# Biaxial strain in the (010) plane needed for a target mean nearest-neighbour distance in Al6GaP7 (Cm)

Target: mean nearest-neighbour distance of Al6GaP7 (Cm) at 2.3242 Å ± 0.0020 Å. Variable: biaxial strain in the (010) plane. Method PBEsol, program VASP 6.6.1. Runs are available only at -3, -2, -1 and 0 %.

Run 1, at 0 %: 2.3659 Å. Because stretching a crystal usually moves its atoms apart, a value that is too high calls for a step toward −1 %. Run at −1 %: 2.3512 Å.

Estimate by straight line: −2.8 %. Next run at −3 %: 2.3238 Å. That meets the tolerance. No further runs needed.